At which pressure does the density of TaVSe5 (I4mm) reach 4.5 g/cm³, within 0.1 g/cm³? We answer this with PET-OMAD-S calculations in UPET 0.3.1. Our choice is restricted to 0, 1.5, 3, 4.5 and 6 GPa, because these are the only settings at which a run can be done.

Our first calculation is at 4.5 GPa. It gives 4.9 g/cm³. So far the result is too high. We know that pressure raises the density, and this tells us which side to move to. The next setting is 3 GPa, and it gives 4.5 g/cm³. Since this lies within the tolerance, we stop here.